Which of 12 crystals that contain sodium has a Debye temperature of 268.54 K, within 10.00 K? The Debye temperature is calculated for one candidate at a time with PET-OMAD-S in UPET 0.3.1.

Earlier calculations give the volume per atom of each candidate:

```
candidate      structure  volume per atom (Å³)
NaLi7Se4           P-43m                  18.7
KNa3H4             Pm-3m                  16.2
Na2LiRh3O6          C2/m                  10.3
Na2Pd3Se4           Fddd                  22.1
K4Na4Si3GeAs8         C2                  27.0
NaSbN2              R-3m                  12.6
Na4HF3             Pm-3m                  12.8
NaMgBi            P4/nmm                  28.6
NaLi5Sb2            P3m1                  20.8
NaLiSi2Ge2N6          Cm                  11.1
NaReO4            I4_1/a                  14.0
Na3LiH8N4             C2                  10.5
```

Among crystals that contain sodium, a larger volume per atom has mostly gone with a lower Debye temperature in earlier results, and the search uses this.

The first calculation, for NaSbN2, gives a Debye temperature of 502.87 K. Since the value exceeds the target, we pick Na2Pd3Se4, with a larger volume per atom of 22.1 Å³. Its result is 144.07 K. A straight line through the two latest results reaches the target at a volume per atom near 18.8 Å³. NaLi7Se4 has the closest volume per atom of the remaining crystals, 18.7 Å³, and yields 338.24 K. The last two results, joined by a straight line, point to a volume per atom of roughly 19.9 Å³. Among those left, NaLi5Sb2 is closest at 20.8 Å³, and its result is 305.10 K. The search is complete without a hit. Its guiding rule, applied to the results, places the volume per atom of the wanted crystal between 20.8 Å³ and 22.1 Å³. All untried candidates fall outside this window. The closest value, 305.10 K, was found for NaLi5Sb2.